Using PBEsol in VASP 6.6.1, we determine at which pressure the density of BaTi2PbO6 (Amm2) comes to 7.23 g/cm³, within 0.02 g/cm³. The runs were limited to 0, 3, 6 and 9 GPa, and any answer has to be chosen from among these settings.

We begin at 0 GPa, where the calculation gives 7.07 g/cm³. Because pressure raises the density, a result that is too low tells us which side to search on. The next run uses 6 GPa and gives 7.38 g/cm³. A straight line through the last two runs reaches the target at about 3.1 GPa. The nearest available setting is 3 GPa, which gives 7.24 g/cm³. This is close enough to 7.23 g/cm³ to stop, after three runs in total.